The aim was to find the pressure that brings the lattice parameter c of CoNiPt2Si4 (Pm) to 5.850 Å, within 0.003 Å. I calculated it with r2SCAN in VASP. My runs can be set up at 0, 1.5, 3 and 6 GPa and nowhere else.

The first run, at 0 GPa, gives 5.866 Å.

So far the value is too high. Since pressure usually shortens the lattice parameters, I moved to 3 GPa, which gives 5.837 Å.

Taking the last two runs and joining them by a straight line gives about 1.7 GPa for the target. Running 1.5 GPa, the closest available, gives 5.851 Å.

With this result the search is finished, after three runs in total.